Density of ZnS (zinc blende) as a function of biaxial strain in the (001) plane

The goal is the biaxial strain in the (001) plane at which ZnS (zinc blende) has a density of 4.25 g/cm³, to within 0.01 g/cm³. Runs use LDA in CP2K 2026.2. The calculations can be run at -1.2, 0, +1.2 and +2.4 % and at no other settings.

A first run at 0 % yields 4.33 g/cm³. Stretching a crystal usually lowers its density. With the value so far too high, the search continues at +2.4 %, which yields 4.25 g/cm³. This is within tolerance: +2.4 % gives 4.25 g/cm³ against a target of 4.25 g/cm³, after two runs.